Solution: a crystal among crystals of space group P-6 that contain phosphorus with a set bulk modulus

Problem: find a crystal among 10 crystals of space group P-6 that contain phosphorus with a bulk modulus of 55 GPa, within 8 GPa. Method: calculate the bulk modulus with PBEsol in the unnamed code, candidate by candidate. The mean nearest-neighbour distance of the candidates, from earlier calculations, is as follows.

| candidate | mean nearest-neighbour distance (Å) |
|---|---|
| TaNbMoP3 | 2.48 |
| Ba3Na3BiP2 | 3.16 |
| TaVMoP3 | 2.42 |
| Ca3Ag3As2P | 2.75 |
| Ca3Ag3Sb2P | 2.82 |
| Ca6Ag6SbAsP4 | 2.76 |
| TaReMoP3 | 2.44 |
| TaWMoP3 | 2.46 |
| Ca3Ag3Bi2P | 2.83 |
| Ba3Na3Bi2P | 3.24 |

Earlier results for crystals of space group P-6 that contain phosphorus show that those with a larger mean nearest-neighbour distance mostly have a lower bulk modulus. This guides the choice.

Our first choice is TaWMoP3, and its bulk modulus is 236 GPa. The value exceeds the target, which points to a crystal with a larger mean nearest-neighbour distance. Ba3Na3BiP2 has 3.16 Å, and its calculation gives 32 GPa. This is too low, so the next candidate should have a smaller mean nearest-neighbour distance: Ca3Ag3Bi2P, with 2.83 Å. It gives 60 GPa. Since this result lies within the tolerance, this crystal is the one sought.